Which pressure gives LiNbO3 (R3c) a volume per atom of 10.593 Å³, within 0.030 Å³? This is determined with SevenNet-0+D3(BJ) in SevenNet. The available settings are limited to 0, 1.5, 3 and 6 GPa.

First run at 6 GPa: 10.219 Å³. So far the result is too low, and because pressure lowers the volume per atom, the search moves to 3 GPa: 10.473 Å³. A linear estimate through the last two results gives about 1.6 GPa. Nearest available is 1.5 GPa: 10.611 Å³. This meets the target within the tolerance. The search ends after three runs.